## Finding the biaxial strain in the (110) plane that gives Si2Sn (I-4m2) a chosen mean nearest-neighbour distance

The question is at which biaxial strain in the (110) plane the mean nearest-neighbour distance of Si2Sn (I-4m2) reaches 2.494 Å, within 0.001 Å. Calculations with PET-MAD-S 1.6 in UPET 0.3.1 answer it. The calculations cover only the settings -1.6, -0.8, 0, +0.8 and +1.6 %.

The first setting is +0.8 %. It gives 2.501 Å. So far the value is too high. It is known that stretching a crystal usually moves its atoms apart. The search therefore moves to 0 %, which gives 2.494 Å. The result is close enough to the target. The search took two runs.